# Biaxial strain in the (110) plane and the strain normal to the plane of BaCu2O2 (I4_1/amd)

This entry tracks a search over biaxial strain in the (110) plane for BaCu2O2 (I4_1/amd). The target is a strain normal to the plane of −2.0 % within 0.4 %, and each run uses HSE06 in VASP 6.6.1. Of all possible settings, only -3, -1.5, +1.5 and +3 % can be used in a run.

The search starts at −1.5 %, which gives 2.2 %. Current result is too high, and a crystal that is stretched in a plane usually gets thinner across it. That points to +3 %, which comes out at −3.7 %. A straight line through the last two runs reaches the target near +1.7 %. The nearest available setting is +1.5 %, which gives −2.0 %. This meets the tolerance. Search finished.